## Screening films with (010) faces by ionisation energy

The question here is which of 12 films with (010) faces has an ionisation energy of 4.738 eV, within 0.050 eV. The ionisation energy is calculated one candidate at a time with PBE in Quantum ESPRESSO. Earlier calculations give the band gap for every candidate, as shown in the following table.

```
candidate       crystal structure                     film  band gap (eV)
Ga4As3P(010)                   Cm                    4.0 Å           1.62
Pb6Se5S(010)                 C2/m                   19.7 Å           0.35
CuAgS(010)                   Cmcm                   13.7 Å           0.46
Si2TeC2O7(010)                  –   8 Å, Te at the surface           1.57
Zn3TeSeS(010)                  Cm                    6.1 Å           1.99
CaCl2(010)                   Pnnm                    9.7 Å           5.24
LiSbSe2(010)               P2_1/m                   11.5 Å           0.44
Al2InSbP2(010)                  –  12 Å, Sb at the surface           0.32
ZrTiPb2O6(010)               Amm2                    4.0 Å           1.52
BiSb(010)                  P2_1/m                   11.2 Å           0.16
BiSbTe2S(010)                C2/m                    8.4 Å           0.91
MgSiAs2(010)               Pna2_1                    8.4 Å           1.30
```

Previous results for films with (010) faces indicate that the ionisation energy is mostly higher where the band gap is larger. This relation guided the search. Starting with BiSb(010), the ionisation energy comes out as 4.468 eV. Since the result is below the target, a crystal with a larger band gap is chosen next. This is CuAgS(010), whose band gap is 0.46 eV, and it gives 4.766 eV. With this value inside the tolerance, this crystal is the one that was looked for.